We seek the thickness of a film with (111) faces at which Ir (fcc) has a mean nearest-neighbour distance of 2.6755 Å, to within 0.0020 Å. The answer comes from PBEsol calculations run in GPAW. Runs can be carried out at 6.6, 11.1, 15.5 and 19.9 Å, and at no other setting.

The search begins at 15.5 Å, which yields 2.6822 Å. The value so far exceeds the target. To find the direction, a second run is made at 11.1 Å, which gives 2.6767 Å. At 11.1 Å, the value of 2.6767 Å lies close enough to 2.6755 Å. The search is complete after two runs.